### Finding the share of W replaced by Nb that gives Ta3W5 (Pmmm) the wanted lattice parameter b

At which share of W replaced by Nb does the lattice parameter b of Ta3W5 (Pmmm) reach 4.4939 Å, within 0.0030 Å? We answer this with LDA calculations in VASP. The workflow accepts only 0, 20, 60, 80 and 100 % as settings, so the answer has to come from this list.

The first run, at 80 %, gives 4.5800 Å. This is too high, and one run does not show which way to go, so we try 100 % next. It gives 4.5897 Å. Since that step goes the wrong way, we try 60 %, on the other side, which gives 4.5532 Å. Since the last step helps but is too small, we go on to 20 % and obtain 4.4947 Å. This lies within the tolerance, so the search stops here after four runs.